## Which share of Se replaced by S gives BiSbTeSe2 (P2/m) the right formation energy

Here we're looking for the share of Se replaced by S that gives BiSbTeSe2 (P2/m) a formation energy of −0.2531 eV/atom, within 0.0009 eV/atom. The calculations are done with PBE+D3(BJ) in VASP 6.6.1. The runs are limited to 0, 25, 50, 75 and 100 %, with nothing in between.

Starting at 25 %, we get −0.2571 eV/atom.

That's too low, and from one run we can't tell which way to go, so we try 0 %. It gives −0.2537 eV/atom.

So we're within the tolerance, and that ends the search.